## Setting the Fermi velocity of Hf (hcp) by adjusting the pressure

We look for the pressure that brings the Fermi velocity of Hf (hcp) to 3.89 ×10⁵ m/s, allowing a deviation of 0.01 ×10⁵ m/s. Each run uses MS2 in GPAW. We are restricted to runs at 0, 1.5, 3, 4.5 and 6 GPa.

Starting at 0 GPa, we obtain 3.91 ×10⁵ m/s. Next comes 1.5 GPa, which gives 3.89 ×10⁵ m/s. It is chosen because the first run, made at the extreme setting, gave a value that was too high, so only settings on the opposite side are left to try. This is within the tolerance of the target, so the search ends here.